I have 12 crystals of space group Pm that contain oxygen to choose from and want one with a mean nearest-neighbour distance of 1.88 Å, within 0.04 Å. The mean nearest-neighbour distance is calculated with MACE-MPA-0 in MACE 0.3.16, candidate by candidate.

For every candidate I already know the mean atomic mass, as the following table shows.

```
candidate     mean atomic mass (u)
LaYScBiO6                    57.77
SiGe2SnO8                    35.00
Ba2ZnCdSe2O2                 80.30
Y7ScO12                      42.96
Zn2Al2GaInO8                 35.52
ZrHfSnPb3O9                  76.93
CdSnH2O4                     37.14
CdGeH2O4                     31.38
Y2Tl2S3O                     87.34
CdSiH2O4                     25.81
HfTi2SiO8                    35.86
ZnGa2In2CuO8                 44.71
```

Earlier results on crystals of space group Pm that contain oxygen link a higher mean atomic mass to a larger mean nearest-neighbour distance in most cases, and I rely on that when picking candidates. My first calculation is for Y7ScO12, and it gives 2.25 Å. To bring the value down, I go to a crystal with a lower mean atomic mass: CdSiH2O4 (25.81 u). It gives 1.40 Å. The linear estimate from the last two results is a mean atomic mass of about 35.49 u. Among the remaining crystals, Zn2Al2GaInO8 with 35.52 u is nearest, and its result is 1.95 Å. A linear estimate based on the last two results points to a mean atomic mass of about 34.28 u. With 35.00 u, SiGe2SnO8 is the closest candidate left. It gives 1.88 Å. This candidate is the one I wanted, found after four runs.